I want the pressure at which SrF2 (fluorite) has a minimum optical phonon frequency of 245.0 cm⁻¹, to within 2.0 cm⁻¹. To find it, I run PBE calculations in Quantum ESPRESSO. I can only carry out calculations at 0, 2, 4, 6 and 8 GPa and at no other setting.

At 0 GPa I obtain 195.2 cm⁻¹. I began with the setting at the end of the range. The value there is too low, so the remaining candidates all lie on one side, and I continue with 2 GPa, which gives 210.8 cm⁻¹. I draw a straight line through the last two results. It meets the target near 6.4 GPa, so I run at 6 GPa, the closest setting, and get 237.6 cm⁻¹. The straight line through the last two runs crosses the target at about 7.1 GPa. I therefore calculate at 8 GPa, the nearest setting, which yields 249.3 cm⁻¹. Between the neighbouring settings 6 GPa and 8 GPa the result passes the target of 245.0 cm⁻¹, but neither comes close enough. The nearest is 8 GPa at 249.3 cm⁻¹. Interpolating linearly, I estimate the target would be reached at about 7.3 GPa.